At what shear strain between [1-100] and [0001] does WMoN2 (P-6m2) reach a mean nearest-neighbour distance of 2.1365 Å, within 0.0020 Å? I addressed this with a series of PBEsol calculations in VASP. Calculations can be carried out only at the following settings: 0, +1.2, +2.4 and +3.6 %.

My first run used 0 % and gave a value of 2.1601 Å. Starting from an extreme setting gave a value that was too high. With every remaining setting on one side, +1.2 % was tried next, and the result was 2.1501 Å. From a linear estimate through the last two points, the target should lie at roughly +2.8 %. I chose +2.4 % as the nearest available setting, which gave 2.1401 Å. The last step moved in the right direction but not far enough, so I went on to +3.6 %, which gave 2.1304 Å. No available setting reached the target. The neighbouring settings +2.4 % and +3.6 % gave results on either side of 2.1365 Å, but neither fell within the tolerance. The closer of the two was +2.4 %, with 2.1401 Å, and a linear interpolation between them places the target at about +2.8 %.